We ask at which biaxial strain in the plane normal to [001] the band gap of SiC (P6_3mc) reaches 2.17 eV, within 0.02 eV, and answer with PBE calculations in the unnamed plane-wave code. The answer has to come from a fixed set of settings, because runs are possible only at -4.99, -4.49, -1.66, -1.54, -0.9 and 0 %.

We begin at −1.54 %, which gives 2.10 eV.

The value lies below the target. A single run gives no direction, so we add a second run at −1.66 %, which gives 2.09 eV.

A linear estimate from the last two runs points to about −0.70 %. We run at −0.9 %, the closest setting we have, and get 2.16 eV.

With this value inside the tolerance, the search is complete after three runs.